The aim of this search is to find which of 9 films with (111) faces has an ionisation energy of 6.14 eV, within 0.10 eV. The ionisation energy is calculated for one candidate at a time with HSE06@PBE in GPAW 26.7.0. The geometries were not relaxed in the present calculations. They had been relaxed earlier with r2SCAN.

Earlier calculations provide the band gap for every candidate, as set out in the following table.

```
candidate,crystal structure,film,band gap (eV)
BaCl2(111),fluorite,8.4 Å,6.61
Cs2SnCl6(111),Fm-3m,18.6 Å,4.15
Li2Se(111),antifluorite,17.4 Å,3.99
Mg2Ge(111),antifluorite,11.0 Å,0.96
Cs2SeBr6(111),Fm-3m,18.5 Å,2.78
Cs2PtI6(111),Fm-3m,6.5 Å,1.81
Cs2ZrI6(111),Fm-3m,20.0 Å,3.09
Si(111),diamond,"9.4 Å, H-capped",1.73
CaCl2(111),fluorite,15.3 Å,6.47
```

For films with (111) faces, a larger band gap has mostly been accompanied by a higher ionisation energy in earlier results. This relation is used to direct the search. The first candidate is Cs2SeBr6(111), whose ionisation energy comes out as 6.77 eV. As the value is too high, the search moved to a smaller band gap, taking Cs2PtI6(111) (1.81 eV). The outcome was 6.08 eV. This crystal is therefore the one sought, and the search is concluded after two runs.